The task is to find the isotropic strain at which TiPt3 (Cu3Au type) has a volume per atom of 15.1 Å³, to within 0.1 Å³. The calculations use PBEsol in the unnamed plane-wave code. The data set covers the settings 0, +0.6, +1.2, +1.8, +2.4 and +3 % and no others.

Run one is made at 0 %. It gives 14.8 Å³. The value so far is too low. Since a stretched lattice has more volume per atom, the next setting to try is +0.6 %, which gives 15.1 Å³. Since this lies within the tolerance, the search is finished.